# Matching a desired effective hole mass across crystals of four elements

Which of 9 crystals of four elements has an effective hole mass of 0.137 mₑ, within 0.020 mₑ? The effective hole mass is determined for one candidate at a time with VASP 6.6.1 using LAK. Structural relaxation preceded the calculations and was performed with PBE+D3(BJ). Earlier calculations provide the minimum direct gap for every candidate, as summarised below.

```
candidate   structure  minimum direct gap (eV)
WMoSe2S2        P-6m2                      1.3
GaAgH4O4         P2/m                      1.6
ZrSn3Se4S4       P3m1                      1.5
ZrPtP2Cl2          Pm                      0.3
GaIn3TeSe3       P3m1                      0.8
Y4TeSeO4         C2/m                      2.1
Hf2SnSe3S3         Cm                      1.4
BiSbTeSe2         R3m                      0.7
Ga2In2Se3S        R3m                      1.1
```

The choice of candidates was guided by earlier results for crystals of four elements, in which a larger minimum direct gap is mostly accompanied by a larger effective hole mass.

The first calculation, for Ga2In2Se3S, returns 0.289 mₑ. Too high a result leads next to GaIn3TeSe3, whose minimum direct gap of 0.8 eV is smaller, and the calculation gives 0.405 mₑ. With GaIn3TeSe3 the search moves away from the target, which indicates that the minimum direct gap alone does not decide the outcome. As the result exceeds the target, the search turns to a crystal with a smaller minimum direct gap, namely BiSbTeSe2 (0.7 eV), and obtains 0.126 mₑ. As this result meets the target within the tolerance, this crystal is the one being looked for, and the search was complete after three runs.